A target transverse strain of 0.398 %, with a tolerance of 0.040 %, is set for NbSiC2 (R3m). The required strain along [1-100] under uniaxial stress is located by calculations with PET-OMAD-S in UPET. Runs are possible only at the following settings: -1.5, -0.75, +0.75 and +1.5 %.

At +0.75 %, a value of −0.193 % is obtained in the first run. The value obtained so far is too low. Since a crystal that is stretched in one direction usually shrinks across it, −0.75 % was run next, and 0.184 % was obtained.

The last two runs, joined by a straight line, point to about −1.60 %. The nearest setting that can be used is −1.5 %, where 0.374 % is found. This lies within the tolerance of the target, and the search is stopped here.